The aim is to identify one of 15 crystals with the zinc-blende structure with a band gap of 3.563 eV, accurate to 0.100 eV, and r2SCANh calculations in VASP are carried out candidate by candidate. The structures had been optimised beforehand with PBEsol, a different method from that of the present calculations.

The table below gives the mean atomic mass of each candidate, which is known beforehand.

```
candidate  mean atomic mass (u)
AlAs                      50.95
AlP                       28.98
SiC                       20.05
AlSb                      74.37
CdSe                      95.69
InP                       72.90
HgTe                     164.09
GaSb                      95.74
AlN                       20.49
ZnSe                      72.18
MgTe                      75.95
ZnTe                      96.49
ZnO                       40.69
InSb                     118.29
ZnS                       48.72
```

Among crystals with the zinc-blende structure, earlier results indicate that a higher mean atomic mass mostly goes together with a smaller band gap, which served as a guide in selecting the next candidate.

The first calculation, for InSb, returns 0.581 eV. Too low a result leads next to AlN, whose mean atomic mass of 20.49 u is lower, and the calculation gives 4.641 eV. Drawing a straight line through the two most recent results places the target at a mean atomic mass of roughly 46.46 u, which leads to ZnS (48.72 u) and a result of 3.496 eV. The crystal thus satisfies the requirement, and the search concluded after three runs.